## Search for a given mean nearest-neighbour distance among crystals of space group P3m1 that contain carbon

Which of 13 crystals of space group P3m1 that contain carbon has a mean nearest-neighbour distance of 2.246 Å, within 0.010 Å? Candidates are calculated one after another with vdW-DF-cx in SIESTA. Known values of mean atomic mass for all candidates are listed below.

| candidate | mean atomic mass (u) |
|---|---|
| GePb4C3 | 117.18 |
| Si3SnC4 | 31.38 |
| SiC | 20.05 |
| HfTi2CN2 | 52.37 |
| Zr2HfCN2 | 66.83 |
| ZrSi3Ge2C2 | 43.10 |
| Si3Ge2PbC2 | 57.59 |
| Mo3Ge2Sn2C3 | 70.66 |
| Zr3Al2W3C4 | 77.27 |
| HfV2CN2 | 53.40 |
| HfMo2CN2 | 68.40 |
| TaWC | 125.60 |
| ZrMoCN | 53.30 |

In earlier results for crystals of space group P3m1 that contain carbon, crystals whose mean atomic mass is higher mostly had a larger mean nearest-neighbour distance. The search follows this rule within the family. Starting with HfV2CN2 gives 2.108 Å. The value is below the target. A candidate with a higher mean atomic mass, Zr3Al2W3C4 at 77.27 u, gives 2.290 Å. On a straight line through the previous two results, the target falls at a mean atomic mass of about 71.50 u. Next is Mo3Ge2Sn2C3 (70.66 u), giving 2.240 Å. The search ends here, since this crystal meets the target of 2.246 Å.